Calculations with PBE in the unnamed code are used to find the share of Bi replaced by Sb at which the lattice parameter a of GaBi (P4/nmm) comes to 4.604 Å, to within 0.008 Å. Calculations are available only at 0, 25, 50 and 100 %.

Starting at 0 %, the calculation gives 4.688 Å. A value that is too high at the very edge of the range leaves only one direction open. Accordingly, 25 % is tried next, with a result of 4.650 Å. On a linear estimate from the last two points, the target would be met at about 55 %. A run at 50 %, the nearest setting available, gives 4.601 Å. With this result inside the tolerance, the search is complete after three runs.